## Finding the biaxial strain in its plane at which GaSe (single layer) reaches a target band gap

The aim of this numerical experiment is to find the biaxial strain in its plane at which the band gap of GaSe (single layer) reaches 2.04 eV, within 0.04 eV, using revPBE calculations in PySCF. The geometries entering the calculations had been obtained earlier by relaxation with PBEsol. Within the present set of calculations, the setting can take only the values -2, -1, 0, +1 and +2 %, and values in between are not accessible.

Starting at 0 %, we obtain 2.25 eV. The first value is above the target, and to learn which direction to take, we perform a second run at +2 %, where the result is 1.78 eV. Drawing a straight line through the two most recent results, we estimate that the target is reached near +0.9 %. We therefore run at +1 %, the closest available setting, and obtain 2.01 eV. The target of 2.04 eV is thus met within the tolerance, which concludes the search.